**Screening crystals of space group R3m that contain silver for a target density**

Among 10 crystals of space group R3m that contain silver, I looked for one with a density of 7.2 g/cm³ within 0.1 g/cm³, calculating the density with PBE in SIESTA for one candidate at a time. The following table lists the mean atomic mass, already known for every candidate.

```
candidate    mean atomic mass (u)
AlCuAg                       66.1
Ni2Cu3AgSn2                  81.7
Al2Cd4AgIr                  100.5
FeAgSO                       52.9
FeAgSeO                      64.7
AlNiAg                       64.5
Li2Ag                        40.6
AlAgAu                      110.6
Cu4AgPdSn2                   88.2
Al2CuAg                      56.3
```

Among crystals of space group R3m that contain silver, a higher mean atomic mass has in earlier calculations mostly gone together with a higher density, and I relied on this to choose the next candidate.

The first candidate was FeAgSO, for which I obtained a density of 6.4 g/cm³.

That is too low. Moving to a higher mean atomic mass, I calculated AlNiAg, whose mean atomic mass is 64.5 u, and found 7.3 g/cm³.

This matches the target of 7.2 g/cm³ within the tolerance, so the search ended here after two runs.